At which pressure does the density of Zn2SeS (R3m) reach 4.76 g/cm³, within 0.01 g/cm³? I answer this with SevenNet-l3i5+D3(BJ) calculations in SevenNet. I can only run the calculations at 0, 1, 2 and 3 GPa, so the answer must be picked from these settings.

I begin with 3 GPa, which yields 4.94 g/cm³. The current result is too high. I use the fact that pressure raises the density to choose the side, and run 2 GPa. The result is 4.88 g/cm³. A straight line through the last two runs reaches the target at about 0.0 GPa. The nearest setting available is 0 GPa, and it gives 4.76 g/cm³. That is close enough to 4.76 g/cm³, and the search ends.